The question is which of 11 crystals of space group I-42m has a band gap of 1.751 eV, within 0.200 eV. The band gap is calculated for one candidate at a time with r2SCAN+rVV10 in the unnamed plane-wave code.

The following table lists the previously calculated volume per atom of each candidate.

```
candidate   volume per atom (Å³)
SrSn2PbO6                   13.2
TiTa2SnO8                   11.4
SrCaSn2O6                   12.8
In4SbAsP2                   28.3
MgBe3O4                      7.9
Zn2AlAgTe4                  29.2
AlNi2AgTe4                  26.1
Be3CoO4                      7.9
LaLuGa2O6                   11.1
AlCu2AgTe4                  27.2
Be3HgO4                      8.9
```

Since earlier results for crystals of space group I-42m show that a smaller band gap is mostly found together with a larger volume per atom, the candidates were chosen accordingly.

1. MgBe3O4 was calculated first and gives 6.679 eV.
2. The value is too high. A candidate with a larger volume per atom, Zn2AlAgTe4 at 29.2 Å³, was calculated next and yields 1.619 eV.

This crystal is thus the one that was sought, found after two runs.